This part asks at which biaxial strain in its plane the work function of FeBr2 (single layer) comes to 5.11 eV, with a tolerance of 0.01 eV. To answer this, calculations were run with LDA in GPAW. For the relaxation of the crystal structures, PBEsol was used, a different method from the one behind these values. It should be kept in mind that runs are possible only at 0, +1, +2 and +4 %.

The first run, at 0 %, gives 5.07 eV.
Since the first result was too low and it came from the setting at the very end of the range, the search had to move in the only direction left. This led to +2 %, which gave 5.11 eV.
With this value inside the tolerance, the search is finished.